We look for a minimum optical phonon frequency of 142.3 cm⁻¹, within 5.0 cm⁻¹, among 15 crystals of space group P3m1. Each candidate gets its own optB88-vdW calculation in CP2K.

For each candidate, the bulk modulus is known from earlier calculations. The table shows these values.

| candidate | bulk modulus (GPa) |
|---|---|
| AlInBiAs | 42 |
| TaVMo | 208 |
| GaInAsN | 66 |
| Zn3HgSeS3 | 61 |
| GaIn2Sb2As | 41 |
| Al3BAs2P2 | 82 |
| NbWSe2S2 | 53 |
| YScAlN3 | 190 |
| Sn3Se5S | 32 |
| WSnSe2S2 | 40 |
| Al2PN | 110 |
| ZrHfCN | 242 |
| AlGaInSb3 | 42 |
| BaTiS3 | 62 |
| HgSiBiN | 50 |

Among crystals of space group P3m1, those with a higher bulk modulus mostly have a higher minimum optical phonon frequency. We use this trend to choose the next candidate.

1. The search begins with Sn3Se5S. The result is 20.9 cm⁻¹.
2. This is too low. The next candidate should have a higher bulk modulus. YScAlN3, at 190 GPa, gives 139.6 cm⁻¹.

This is within the tolerance. The search is complete.